Finding a wanted formation energy among crystals that contain lanthanum

The search covers 14 crystals that contain lanthanum for a formation energy of -0.4697 eV/atom, within 0.1000 eV/atom. Each candidate is run separately with SevenNet-0 in SevenNet 0.13.0. The volume per atom of every candidate is known from earlier calculations and listed below.

```
candidate           volume per atom (Å³)
RbLaZr2O6 (Amm2)                  14.930
LaZnNi (P-62m)                    19.930
LaLu2AlO6 (R3)                    13.261
La2ScAlO6 (R-3)                   12.312
LaGaO3 (Pnma)                     12.238
LaGdO3 (P3m1)                     15.550
KLaHf2O6 (I-42m)                  13.811
RbLaTiNbO6 (F-43m)                13.033
CaLaTiAlO6 (F-43m)                11.366
RbLaZrHfO6 (Cm)                   14.591
LaTaSn2O6 (Pmm2)                  17.557
NaLaSn2O6 (I-42m)                 13.309
LaScAl4 (F-43m)                   20.487
LaY4N5 (R-3m)                     15.550
```

Since a larger volume per atom has mostly meant a higher formation energy for crystals that contain lanthanum in earlier results, the next candidate is picked by its volume per atom.

Starting with LaY4N5, the calculated formation energy is -1.6390 eV/atom. The result is too low. Next comes LaTaSn2O6, whose volume per atom is larger (17.557 Å³). It gives -2.2747 eV/atom. Moving away from the target, LaTaSn2O6 shows that volume per atom is not the only factor. The search goes on. To go up, the next choice is LaScAl4, whose volume per atom of 20.487 Å³ is larger. It gives -0.4939 eV/atom. That matches the target of -0.4697 eV/atom, so this is the crystal sought, found after three runs.